# Searching crystals of space group I4/mmm for a chosen density

Candidates are calculated one after another until one has a density of 9.11 g/cm³, within 0.30 g/cm³. The pool holds 12 crystals of space group I4/mmm. The method is PBEsol in VASP.

Already known for all candidates is the mean atomic mass. It appears in the table.

```
candidate  mean atomic mass (u)
TaNiGe2                      96
C                            12
Li2CN2                       11
Sr2HfSe4                     96
Tl4Bi3Sb                    196
Zr2GeO6                      39
CdPb2                       176
Hg5Te4Se                    159
AgPb3                       182
Ga2InN3                      49
ZrNi2Si2                     53
AlTc2                        74
```

For crystals of space group I4/mmm, the mean atomic mass and the density tend to rise together. A higher mean atomic mass usually means a higher density. The search uses this pattern. For Li2CN2, the first candidate, the density is 1.54 g/cm³. The target is higher. Hence CdPb2 is tried, whose mean atomic mass is higher at 176 u. Its value is 10.68 g/cm³. The last two results, joined by a straight line, suggest a mean atomic mass of about 148 u. Among those left, Hg5Te4Se (159 u) is closest, and it gives 10.02 g/cm³. This is above the target. The next candidate should have a lower mean atomic mass. The choice is TaNiGe2 (96 u), which gives 11.00 g/cm³. The step to TaNiGe2 went the wrong way. The rule of thumb does not always hold. The mean atomic mass is one factor among others. Since the value lies above the target, ZrNi2Si2 is chosen next for its lower mean atomic mass of 53 u. It yields 6.55 g/cm³. The linear estimate from the last two results is a mean atomic mass of roughly 78 u. AlTc2, with 74 u, is the closest of those left, and its result is 8.97 g/cm³. With this result the search is complete after six runs. This crystal is the answer.